## Locating a prescribed effective hole mass within a set of crystals that contain sulfur

We seek a crystal with an effective hole mass of 4.272 mₑ, within 0.100 mₑ, among 8 crystals that contain sulfur. Each candidate is calculated in turn with HSE06+D3(BJ), using the unnamed code. Before these calculations, all structures had been relaxed with r2SCAN+D3(BJ).

The table below lists the band gap for each candidate. These values come from earlier calculations.

| candidate | structure | band gap (eV) |
|---|---|---|
| Pt2Sn3S10 | C2/m | 2.109 |
| ZrHfS4 | P-3m1 | 1.629 |
| H3C4S2NO | P-1 | 1.841 |
| WMo3S8 | Imm2 | 1.405 |
| H2C9S2I2N2 | P-1 | 2.120 |
| CS2 | Pnma | 3.747 |
| HfTiS4 | P-3m1 | 0.886 |
| H8C16S3 | P2_12_12_1 | 3.577 |

Earlier work on crystals that contain sulfur links the band gap to the effective hole mass. Where the band gap is larger, the effective hole mass is mostly larger as well. This guides the selection.

The calculation begins with ZrHfS4 and yields 0.755 mₑ. The target lies above this value. The next crystal should have a larger band gap, and H8C16S3, at 3.577 eV, is chosen. Its result is 4.244 mₑ. With this result the sought crystal is found. The search is complete.